# Target band gap among crystals that contain sulfur

HSE06@PBE calculations in GPAW, one candidate at a time, seek a band gap of 0.703 eV (within 0.100 eV) among 11 crystals that contain sulfur. The structures used here are those relaxed with r2SCAN. The table gives the mean atomic mass, already known, for every candidate.

| candidate | structure | mean atomic mass (u) |
|---|---|---|
| Na4Mg2SeS3 | Fmm2 | 31.57 |
| Zr2BiAs3S12 | Pm | 55.61 |
| Pb3SeS2 | I4/mmm | 127.45 |
| Ca2ZrSnS6 | P2_1/c | 48.25 |
| Lu2SO2 | Ima2 | 82.80 |
| Cd3SeS2 | R3 | 80.05 |
| Cd5PbSe3S3 | P3m1 | 91.86 |
| SnSeS | Imma | 76.58 |
| Pb6Te2Se3S | Cm | 147.28 |
| SiGeS4 | I-4 | 38.16 |
| Li2AsPS6 | Cm | 31.21 |

Among crystals that contain sulfur, those with a higher mean atomic mass have mostly had a smaller band gap in earlier results, and the choice of candidates follows this. First candidate: Lu2SO2, giving 3.297 eV. To bring the value down, Pb6Te2Se3S with a higher mean atomic mass (147.28 u) is calculated next: 0.788 eV. With the result inside the tolerance of the target, this crystal is the one sought. The search took two runs.